We want the pressure at which Zr4HfO10 (R-3m) has a lattice parameter a of 3.5412 Å, with a tolerance of 0.0030 Å. Each run is a PBEsol calculation in the unnamed plane-wave code. For this question, the set of allowed settings is fixed: 0, 4, 8 and 12 GPa.

The first setting tried is 0 GPa, which gives 3.5779 Å. The next run uses 8 GPa and gives 3.5432 Å. This choice follows from two facts: the value so far is too high, and pressure usually shortens the lattice parameters. This lies within the tolerance around the target, and the search is complete after two runs.